The question is which of 8 crystals of three elements has a Young's modulus of 58.87 GPa, within 2.00 GPa. The Young's modulus is calculated for one candidate at a time with rev-vdW-DF2 in Quantum ESPRESSO.

Each candidate's volume per atom, known from earlier calculations, appears in the following table.

| candidate | volume per atom (Å³) |
|---|---|
| CdH2O2 (P-3m1) | 10.108 |
| KZnF3 (cubic perovskite) | 13.570 |
| MgPbO2 (P4mm) | 17.773 |
| Sb2TeSe2 (C2/m) | 29.143 |
| PbIBr (P3m1) | 38.681 |
| GaInS2 (Cm) | 22.150 |
| LaTeCl (P6_3mc) | 33.384 |
| MoTeSe (P6_3mc) | 22.927 |

Earlier results for crystals of three elements show that those with a larger volume per atom mostly have a lower Young's modulus, and this guides the choice.

The first candidate is PbIBr, with a Young's modulus of 17.55 GPa. With the result too low, GaInS2 is chosen for its smaller volume per atom of 22.150 Å³. It yields 52.79 GPa. Drawing a straight line through the two latest results gives a volume per atom of about 19.298 Å³. Among the remaining crystals, MgPbO2 (17.773 Å³) is nearest, with a result of 37.49 GPa. Against the rule of thumb, MgPbO2 takes the result further from the target. The volume per atom alone does not decide, and the search goes on. With the result too low, CdH2O2 is chosen for its smaller volume per atom of 10.108 Å³. It yields 59.40 GPa. That value lies close enough to 58.87 GPa, and this crystal ends the search after four runs.